At which pressure does the lattice parameter a of CuSbI2Cl2 (P3m1) come to 4.133 Å, within 0.008 Å? To answer this, PBE+D3+U calculations are run in VASP at several settings. Only the settings 0, 1, 2 and 3 GPa can be computed.

The first run, at 0 GPa, gives 4.241 Å.

So far the value is too high. It is known that pressure usually shortens the lattice parameters, and this points to 1 GPa as the next setting. The run there returns 4.175 Å.

From the last two runs, a linear estimate puts the target at about 1.6 GPa. The run is made at 2 GPa, the nearest available setting, and gives 4.128 Å.

With this result inside the tolerance, the workflow stops, having used three runs in total.